**Looking for the strain along [100] under uniaxial stress that gives CaZn2Cu3 (Cmmm) the wanted transverse strain**

Goal for CaZn2Cu3 (Cmmm): find the strain along [100] under uniaxial stress at which its transverse strain reaches 0.381 %, within 0.080 %. We calculate this with PW91 in SIESTA 5.4.2. The available settings are limited to -3, -1.5, +1.5 and +3 %, and the answer must be sought among these.

Run 1 at +3 % gives -0.794 %.

+1.5 % is the next setting to try, since the current value is too low and a crystal that is stretched in one direction usually shrinks across it. It comes out at -0.427 %.

From a straight line through the two latest results, the target should be near -1.8 %. At -1.5 %, the closest option, the result is 0.435 %.

That is within the tolerance, so the search stops here after three runs.